Searching crystals that contain aluminium for a wanted effective hole mass

To find which of 12 crystals that contain aluminium has an effective hole mass of 0.26 mₑ, within 0.03 mₑ, we run LDA calculations in CP2K 2026.2 on one candidate at a time. The structures used here come from an earlier relaxation with PBEsol, a different method. From earlier calculations we already know the band gap for each candidate:

```
candidate,band gap (eV)
AlGa2In2N5 (Imm2),0.93
Al4AsP3 (R3m),1.26
Al4Sb3As (Cm),0.77
Al2GaInN4 (P-42m),1.98
Sc2AlBiO6 (P-6m2),1.81
Al3GaB2N6 (P31m),3.91
AlGa2BP4 (P3m1),0.64
YScAl2O6 (P-3m1),3.89
Sc3AlIn2N6 (P31m),1.66
Al2GaInP4 (Cm),1.38
AlGa2BN4 (P3m1),2.95
MgAl4CdO8 (F-43m),3.52
```

Earlier results show a rule for crystals that contain aluminium: if the band gap is larger, the effective hole mass is mostly larger too. The choice follows this rule.

We start with Al2GaInN4. Its effective hole mass comes out as 0.49 mₑ.

Since the value is too high, the next candidate has a smaller band gap: Al4AsP3 with 1.26 eV, giving 0.33 mₑ.

A straight line through the last two results puts the target at a band gap of about 0.94 eV. Of the crystals left, AlGa2In2N5 (0.93 eV) comes nearest, and it gives 0.28 mₑ.

So this is the crystal we wanted, found after three runs.